Determination of the share of Ga replaced by In that yields a prescribed band gap in AgGaS2 (R-3m)

For AgGaS2 (R-3m), the share of Ga replaced by In giving a band gap of 2.31 eV within 0.01 eV is searched for, using G0W0@HSE06 as implemented in VASP 6.6.1. Prior to these calculations, the structures were relaxed with r2SCAN. The settings considered here are restricted to 0, 33.3, 66.7 and 100 %.

Starting at 0 %, the calculation gives 1.99 eV.

The first calculation used the setting at one end of the range and gave a value below the target. The search was accordingly restricted to the remaining side, where 33.3 % yielded 2.19 eV.

A linear estimate from the last two runs places the target near 53 %. The closest setting available is 66.7 %, and it yields 2.29 eV.

Since the target was approached but not reached, the setting is moved further, to 100 %, resulting in 2.31 eV.

The result is therefore sufficiently close to the target of 2.31 eV, and no further runs were needed.